**Adjustment of biaxial strain in the (001) plane to reach the required band gap of CaTe (rock salt)**

At which biaxial strain in the (001) plane does the band gap of CaTe (rock salt) come to 2.055 eV, within 0.006 eV? Calculations with r2SCAN in GPAW answer this. Calculations can be carried out for -1, 0, +1 and +2 % only, and at no other setting.

The first run, at 0 %, gives 1.978 eV.

Since the result falls short of the target and a single point gives no direction, a probe at -1 % follows. It returns 1.930 eV.

From a straight line through the two latest results, the target falls at roughly +1.6 %. The closest available setting is +2 %. It yields 2.053 eV.

The target of 2.055 eV is met within tolerance, and the search stops here.